The strain along [0001] under uniaxial stress at which ZnBeS2 (P3m1) reaches a set mean nearest-neighbour distance

The target is a mean nearest-neighbour distance of 2.1731 Å for ZnBeS2 (P3m1), with a tolerance of 0.0010 Å. The setting varied is the strain along [0001] under uniaxial stress. Each run uses WC in GPAW. Calculations are available only at 0, +1, +2 and +3 %.

At 0 %, the first run gives 2.1593 Å.

A result that is too low calls for a change of setting. The change is chosen because stretching a crystal usually moves its atoms apart. +2 % is taken next. It yields 2.1732 Å. The target of 2.1731 Å is reached within the tolerance. The search ends after two runs.